The question is at which biaxial strain in the (100) plane the volume per atom of ZrSnPb2O6 (P4mm) reaches 14.32 Å³, within 0.02 Å³. Calculations with PET-OMat-S in UPET answer it. Runs can be carried out at -2.25, -1.5, -0.75 and 0 % and at no other settings.

The first setting tried is 0 %. The calculation gives 14.61 Å³.

The current value is too high. From physics, stretching a crystal usually gives it more volume. The search therefore moves to −1.5 %. This run gives 14.32 Å³.

This value is close enough to 14.32 Å³. The search ends after two runs.